## Looking for the biaxial strain in the (0001) plane that gives AlInAsP (R3m) the wanted mean nearest-neighbour distance

Goal for AlInAsP (R3m): find the biaxial strain in the (0001) plane at which its mean nearest-neighbour distance reaches 2.471 Å, within 0.002 Å. We calculate this with PBEsol in VASP 6.6.1. The available settings are limited to -2, -1, 0, +1 and +2 %, and the answer must be sought among these.

First run at -1 %: 2.462 Å. 0 % is the next setting to try, since the current value is too low and stretching a crystal usually moves its atoms apart. It comes out at 2.472 Å. That matches 2.471 Å within the tolerance. Search finished.